We searched among 12 crystals that contain arsenic for one with a formation energy of -0.86 eV/atom, within 0.02 eV/atom, calculating the formation energy of one candidate at a time with PET-OMAD-S in UPET. The mean atomic mass of each candidate was already known and was listed in the table below.

| candidate | mean atomic mass (u) |
|---|---|
| AlGa2InSb2As2 (Cm) | 84.3 |
| GaInAs2 (R-3m) | 83.6 |
| Zn2AsH (P4/mmm) | 51.7 |
| AlGa2SbAs2 (Pmn2_1) | 73.0 |
| Mg2Sn2As3 (R3m) | 73.0 |
| AlGa2Sb4As (P-4m2) | 91.0 |
| NaAsSe2 (R3m) | 64.0 |
| Al4AsN3 (Amm2) | 28.1 |
| Zr4As4C (I4/mmm) | 75.2 |
| GaIn3As3N (Pmm2) | 81.6 |
| AlGaAsP (R3m) | 50.7 |
| AlGaAsN (P222_1) | 46.4 |

The choice was guided by earlier results for crystals that contain arsenic: among them, a higher mean atomic mass mostly came with a higher formation energy.

A first run was made for AlGaAsN, giving -0.39 eV/atom. Since the last result was too high, a candidate with a lower mean atomic mass was taken. For Al4AsN3 (28.1 u), -0.86 eV/atom was obtained. The value was close enough to -0.86 eV/atom, and the search stopped with this crystal.